### Finding the biaxial strain in the (111) plane that gives Li4TiNb3 (Im-3m) a set density

Goal: a density of 5.15 g/cm³ ± 0.01 g/cm³ for Li4TiNb3 (Im-3m), by varying the biaxial strain in the (111) plane. Calculations: PBEsol, the unnamed code. Runs can be made at -3, -2, -1 and 0 % only.

A first run at 0 % yields 4.96 g/cm³. Value too low. Since stretching a crystal usually lowers its density, next: −2 %, giving 5.09 g/cm³.

A linear estimate puts the target at about −2.9 %, so −3 % is next and gives 5.15 g/cm³. This is within the tolerance of the target, so the search ends.